The task is to find, among 15 crystals that contain gallium, one whose band gap is 0.92 eV to within 0.10 eV. Each candidate is calculated separately with LDA in SIESTA. All crystal structures had first been relaxed with PBEsol, and the calculations start from these.

Each candidate's mean atomic mass is already available, as the table shows.

\begin{tabular}{lrr}
\hline
candidate & structure & mean atomic mass (u) \\
\hline
GaAl3N4 & Cm & 25.8 \\
MgMn6Ga6 & P6/mmm & 59.4 \\
NaLiGa8 & C2/m & 58.8 \\
GaAlP2 & Pmmn & 39.7 \\
GaAg2Si2B & P-6m2 & 58.7 \\
Al4GaBi3O12 & R3 & 49.8 \\
YGa2BN4 & Cm & 36.9 \\
Ga2InBN4 & Cm & 40.1 \\
Sc2AlGa3PN5 & P3 & 35.6 \\
GaIn3As3P & R3m & 83.7 \\
Ga2InN3 & Cmc2\_1 & 49.4 \\
NbGaCu4O8 & I-4m2 & 38.9 \\
MnGa & P4/mmm & 62.3 \\
AlGaO3 & R32 & 28.9 \\
GaAl3N4 & Pm & 25.8 \\
\hline
\end{tabular}

In crystals that contain gallium, as earlier results show, the band gap is mostly smaller where the mean atomic mass is higher. This points to which candidate to take. The search starts with Sc2AlGa3PN5, which gives 2.23 eV. The result is above the target. We therefore turn to a crystal with a higher mean atomic mass, namely Ga2InN3 (49.4 u), and obtain 0.98 eV. No further crystals need to be checked, since this one is within the tolerance of the target.